Tuning the Poisson's ratio of LiCdAs (half-Heusler) by share of Cd replaced by Zn

The aim is to find the share of Cd replaced by Zn at which the Poisson's ratio of LiCdAs (half-Heusler) reaches 0.227, within 0.002. This is determined by calculations with PBE in VASP 6.6.1. The admissible settings for a run are limited to 25, 50, 75 and 100 %.

The first run, at 75 %, gives 0.215. With the value too low and the trend unknown, the next run is placed at 50 %, giving 0.226. This result lies within the tolerance, and the search ended.